Which biaxial strain in the (0001) plane brings the band gap of W4SeS7 (P3m1) to 0.735 eV, within 0.002 eV? The answer is sought with PBE+D3(BJ) in GPAW. Calculations are available only at the following settings: -1, -0.5, 0, +0.5 and +1 %.

The first run, at +1 %, gives 0.658 eV. The opening run took the outermost setting and fell short of the target. This leaves a single direction open. Moving to +0.5 % gives 0.731 eV. Continuing in the same direction, the run at 0 % yields 0.736 eV. Here the result meets the tolerance, and the search ends. The runs, interpolated, give about +0.100 % as the setting for exactly 0.735 eV.